# Finding a crystal with a chosen bulk modulus among crystals that contain palladium

This section searches 10 crystals that contain palladium for a bulk modulus of 37.60 GPa, with a tolerance of 5.00 GPa. The bulk modulus is calculated for each candidate in turn, with LDA in the unnamed plane-wave code. For each candidate, the volume per atom is already known from earlier calculations:

<table>
<tr><th>candidate</th><th>volume per atom (Å³)</th></tr>
<tr><td>PdAsP (Cc)</td><td>17.44</td></tr>
<tr><td>CoNiPd2Ge4 (Pm)</td><td>14.02</td></tr>
<tr><td>Na2PdC2 (P-3m1)</td><td>16.95</td></tr>
<tr><td>Rb2PdC2 (P-3m1)</td><td>24.39</td></tr>
<tr><td>Pd2As3P (P1)</td><td>18.11</td></tr>
<tr><td>YPdSn (half-Heusler)</td><td>22.79</td></tr>
<tr><td>PdAs2 (C2/c)</td><td>18.78</td></tr>
<tr><td>Cs2PdC2 (P-3m1)</td><td>26.84</td></tr>
<tr><td>K2PdC2 (P-3m1)</td><td>22.10</td></tr>
<tr><td>Cr2Pd3Pt3 (Fmmm)</td><td>13.85</td></tr>
</table>

Earlier results for crystals that contain palladium show that those with a larger volume per atom mostly have a lower bulk modulus. This guides the choice of the next candidate.

1. First, Cr2Pd3Pt3 is calculated. Its bulk modulus is 257.03 GPa.
2. To bring the value down, a crystal with a larger volume per atom is chosen: Cs2PdC2, at 26.84 Å³. It gives 38.30 GPa.

This is the crystal the search was looking for, found after two runs.